**Finding a crystal with a target maximum atomic spin moment among films that contain palladium**

Suppose we need a crystal with a maximum atomic spin moment of 0.76 μB, within 0.10 μB, and we have 12 films that contain palladium to choose from. The maximum atomic spin moment is calculated with PBE in VASP, one candidate at a time. Before we start, it helps to look at what earlier calculations tell us. The following table gives the density of states near the Fermi level for each candidate.

| candidate | crystal structure | film | DOS within 0.2 eV of the Fermi level (states/eV per atom) |
|---|---|---|---|
| CoNi3Pd2(010) | Amm2 | 5.6 Å | 1.490 |
| MnCoPd2(110) | Pmmm | 8.9 Å | 0.995 |
| CoPd3(111) | Cu3Au type | 6.7 Å | 1.440 |
| Fe6CoPd(010) | – | 8 Å, Pd at the surface | 0.934 |
| Ni3Pd(111) | Cu3Au type | 6.3 Å | 1.948 |
| MnZnPd2(110) | Pmmm | 6.7 Å | 0.420 |
| Fe3CoPd(0001) | – | 8 Å, Pd at the surface | 0.997 |
| FeCoPd2(110) | Pmmm | 4.4 Å | 1.146 |
| CoNi2Pd(010) | C2/m | 3.9 Å | 1.548 |
| Ni3Au3Pd2(111) | – | 8 Å, Au at the surface | 1.210 |
| NiPdPt2(110) | Pmmm | 4.5 Å | 1.785 |
| FeCoPd(100) | I4mm | 7.0 Å | 0.942 |

Earlier results for films that contain palladium show that those with a higher density of states near the Fermi level mostly have a smaller maximum atomic spin moment, and we can use this to guide our choice.

To get started, we calculate FeCoPd(100) and obtain 3.02 μB. This is too high, so we next try a crystal with a higher density of states near the Fermi level: NiPdPt2(110), whose density of states near the Fermi level is 1.785 states/eV per atom. It gives 0.90 μB. From a linear estimate based on the last two results, the target lies at a density of states near the Fermi level of about 1.841 states/eV per atom. Among those left, Ni3Pd(111) is nearest (1.948 states/eV per atom) and gives 0.77 μB. With this result we have found the crystal we were after, and no further calculations are needed. In total, the search for 0.76 μB took three runs.